The task is to find, among 11 crystals that contain molybdenum, a crystal with a volume per atom of 22.0 Å³, within 0.2 Å³. Candidates are calculated one after another with rev-vdW-DF2 in VASP. The candidates and their known mean atomic mass are as follows.

```
candidate	mean atomic mass (u)
Mo4Te5Se3 (Pm)	104.89
Mo3SnTe8 (P-6m2)	118.95
Mo4Te3Se3S2 (Pm)	88.97
W3MoTe2Se6 (Pm)	114.71
HfMoS4 (C2/m)	67.11
MoBr2O2 (Cc)	57.55
MoSbF (P-6m2)	78.90
MoO3 (P2_1/c)	35.99
WMoTe2Se2 (Cm)	115.49
Pt2MoTe3Se3 (P3m1)	122.87
WMo3S8 (P-6m2)	60.68
```

The choice is guided by earlier results for crystals that contain molybdenum, which show that those with a higher mean atomic mass mostly have a larger volume per atom.

The calculation for MoO3, the first candidate, yields 13.1 Å³.

Since the value lies below the target, W3MoTe2Se6 follows, with its higher mean atomic mass of 114.71 u. It yields 21.9 Å³.

This crystal is therefore the one that was sought, and the search ends here.